Matching a prescribed minimum direct gap within a set of films with (11-20) faces that contain tellurium

One at a time, 16 films with (11-20) faces that contain tellurium are calculated with PBEsol in the unnamed plane-wave code until one gives a minimum direct gap of 0.48 eV within 0.09 eV. From earlier calculations, the mean nearest-neighbour distance of every candidate is already known and is given in the following table.

```
candidate           crystal structure    film  mean nearest-neighbour distance (Å)
ZnTe(11-20)                    P6_422  11.4 Å                                2.603
HgCdTe2(11-20)                   P3m1   4.6 Å                                2.727
MgCd3Te4(11-20)                   R3m   9.2 Å                                2.758
HgZnTe2(11-20)                    R3m   8.9 Å                                2.641
Zn5Te4Se(11-20)                   R3m   4.2 Å                                2.500
Sc6TeO12(11-20)                   R-3   9.2 Å                                1.963
Mg2CdHgTe4(11-20)                P3m1   6.9 Å                                2.749
Zn2Hg3Te4Se(11-20)                R3m   4.4 Å                                2.589
CdHgTeSe(11-20)                   R3m   8.9 Å                                2.639
Zn5Te2Se2S(11-20)                 R3m   6.1 Å                                2.416
Mg4TeSe3(11-20)                   R3m  10.8 Å                                2.557
Zn2BeTeSe2(11-20)                P3m1   4.0 Å                                2.290
ZnHg4Te4Se(11-20)                 R3m   9.0 Å                                2.666
ZnInAsTe(11-20)                   R3m  10.7 Å                                2.517
MgHgTe2(11-20)                    R3m   9.2 Å                                2.754
GaInTe2(11-20)                   R-3m   4.2 Å                                2.789
```

Within films with (11-20) faces that contain tellurium, previous results link a larger mean nearest-neighbour distance mostly to a smaller minimum direct gap. The next candidate is chosen with this in mind.

Starting with ZnInAsTe(11-20) yields 0.80 eV.

Since the value is too high, ZnTe(11-20) is tried next, having a larger mean nearest-neighbour distance of 2.603 Å. It yields 0.43 eV.

ZnTe(11-20) meets the target with 0.43 eV, after two runs.